Which of 12 crystals of space group I-4 that contain germanium has a Debye temperature of 516.3 K within 10.0 K? To answer this, the Debye temperature was calculated candidate by candidate using MACE-MPA-0 in MACE 0.3.16. For each candidate, the volume per atom is available from earlier calculations and is given in the following table.

```json
[
  {"candidate": "Hf2SiGeO8", "volume per atom (Å³)": 10.3},
  {"candidate": "YNbGe2O8", "volume per atom (Å³)": 11.0},
  {"candidate": "Be2GeSnSb4", "volume per atom (Å³)": 27.2},
  {"candidate": "Ga4SiGeS2", "volume per atom (Å³)": 22.3},
  {"candidate": "AgGeBO4", "volume per atom (Å³)": 12.5},
  {"candidate": "Be2GeSnAs4", "volume per atom (Å³)": 21.5},
  {"candidate": "Zn4SiGeO8", "volume per atom (Å³)": 12.2},
  {"candidate": "MgCdGe2As4", "volume per atom (Å³)": 26.0},
  {"candidate": "Cd4SiGeO8", "volume per atom (Å³)": 14.7},
  {"candidate": "SiGe5N8", "volume per atom (Å³)": 11.4},
  {"candidate": "Si9Ge", "volume per atom (Å³)": 20.7},
  {"candidate": "MgHgGe2As4", "volume per atom (Å³)": 26.1}
]
```

For crystals of space group I-4 that contain germanium, earlier results indicate that the Debye temperature tends to be lower when the volume per atom is larger. This was used to select the next candidate.

The first candidate is MgCdGe2As4, with a Debye temperature of 232.1 K. The result is too low. The next candidate, AgGeBO4, has a smaller volume per atom (12.5 Å³) and gives 390.3 K. Too low. Moving to a smaller volume per atom, the next candidate is Hf2SiGeO8 (10.3 Å³), which yields 535.5 K. Connecting the last two results by a straight line gives a volume per atom of about 10.6 Å³ for the target. The next candidate, YNbGe2O8 (11.0 Å³), gives 524.9 K. With this result within the tolerance, the search is complete. It required four runs.